This study searches for the biaxial strain in the (10-10) plane that brings the density of TaNb3N4 (P-6m2) to 10.155 g/cm³, to within 0.010 g/cm³, using LDA calculations in SIESTA. Runs can be performed at 0, +0.5, +1 and +1.5 %, and at no settings in between.

The search begins at 0 %, with a result of 10.355 g/cm³. At this point the result is too high. It is known that stretching a crystal usually lowers its density. This points the search toward +0.5 %, where the value is 10.286 g/cm³. According to a straight line through the previous two runs, the target lies at about +1.45 %. At +1.5 %, the setting closest to this, the calculation gives 10.150 g/cm³. With 10.150 g/cm³ at +1.5 %, the target of 10.155 g/cm³ is met. The search took three runs.